### Finding a crystal with a wanted refractive index at 589 nm with excitons among crystals that contain barium

Which of 14 crystals that contain barium has a refractive index at 589 nm with excitons of 2.23, within 0.03? The refractive index at 589 nm with excitons is calculated with HSE06+BSE in VASP, one candidate at a time. Geometries come from a prior relaxation with HSE06. Each candidate comes with a known mean atomic mass:

| candidate | structure | mean atomic mass (u) |
|---|---|---|
| Ba2MgS3 | P-3m1 | 65.9 |
| BaBr2 | fluorite | 99.0 |
| BaHf2PbO6 | Imm2 | 79.8 |
| BaSr3O4 | Pm-3m | 58.0 |
| BaO2 | I4/mmm | 56.4 |
| BaSrZr2O6 | Imm2 | 50.3 |
| BaNbNO2 | P4mm | 55.2 |
| BaGeF6 | R-3m | 40.5 |
| Ba2SnO4 | I4/mmm | 65.3 |
| BaSrO2 | P-3m1 | 64.2 |
| BaSnF6 | R-3m | 46.3 |
| Ba3Zr2HfO9 | P-3m1 | 61.1 |
| Ba2TaBiO6 | C2/m | 76.1 |
| BaGa2O4 | P6_322 | 48.7 |

Earlier results for crystals that contain barium link mean atomic mass and refractive index at 589 nm with excitons: where the mean atomic mass is higher, the refractive index at 589 nm with excitons is mostly higher. This rule guides the search.

First up is BaSnF6, with a result of 1.58.

The result is too low. Next is Ba2TaBiO6, whose mean atomic mass is higher at 76.1 u, and it gives 2.45.

A linear estimate puts the target near a mean atomic mass of 68.6 u, so Ba2MgS3, the nearest remaining at 65.9 u, comes next. The result is 2.54.

The result for Ba2MgS3 moved away from the target, against the rule of thumb, so mean atomic mass is not all that counts. The search goes on. Since the value is too high, BaSrZr2O6 follows, with its lower mean atomic mass of 50.3 u. The result is 2.21.

It is therefore the crystal that was sought, and no further candidates need checking.